### Strain along [0001] under uniaxial stress as a means of setting the volume per atom of Ta3WC4 (R-3m)

The question addressed here is what strain along [0001] under uniaxial stress gives Ta3WC4 (R-3m) a volume per atom of 10.72 Å³, within 0.01 Å³. It is answered by a sequence of PBEsol calculations in VASP. Calculations are available only at the following settings: -2, -1, 0, +1 and +2 %.

Starting at +2 %, the value obtained is 10.87 Å³.

So far the result is too high. It is known that stretching a crystal usually gives it more volume. The search therefore moves to +1 %, which yields 10.83 Å³.

The straight line defined by the last two runs meets the target at approximately -1.8 %. The next run is therefore made at -2 %, the nearest available setting, giving 10.69 Å³.

A linear estimate based on the last two results places the target near -1.4 %. The closest setting that can be used is -1 %, and it yields 10.74 Å³.

No available setting meets the tolerance. The target of 10.72 Å³ lies between the results for the neighbouring settings -2 % and -1 %, but neither is close enough. The closer of the two is -1 %, with 10.74 Å³. Linear interpolation between the two results reaches the target at about -1.4 %.

The runs described above are listed below in the order in which they were carried out.

```
strain (%)  volume per atom (Å³)
2                          10.87
1                          10.83
-2                         10.69
-1                         10.74
```